### Which of the crystals that contain chromium reaches a target formation energy

To identify which of 12 crystals that contain chromium has a formation energy of −0.412 eV/atom within 0.080 eV/atom, we calculate the candidates one at a time with PBEsol in VASP. For every candidate, the mean atomic mass is already known and appears in the following table.

| candidate | mean atomic mass (u) |
|---|---|
| CrSbO3 (R3c) | 44.35 |
| CrAlRu2 (Heusler) | 70.28 |
| Cr2FeO4 (Imma) | 31.98 |
| Ta3CrC2 (P6_3/mmc) | 103.14 |
| Cr3P4 (Immm) | 39.98 |
| Cr2Se3 (R-3) | 68.18 |
| MnCrTe2 (Pmma) | 90.53 |
| Ca3HfCrO7 (I4mm) | 38.56 |
| KYCrO3 (Imm2) | 38.00 |
| CaCrMoO6 (P312) | 31.56 |
| HfCrSb2 (P-3m1) | 118.50 |
| LaCrGe2 (Cmcm) | 84.04 |

For crystals that contain chromium, earlier results link a higher mean atomic mass to a higher formation energy in most cases, which directs the search.

Starting with MnCrTe2, we find a formation energy of 0.012 eV/atom. Being above the target, this points to a crystal with a lower mean atomic mass, and LaCrGe2, at 84.04 u, yields −0.407 eV/atom. This crystal therefore matches the target of −0.412 eV/atom, and the search stops after two runs.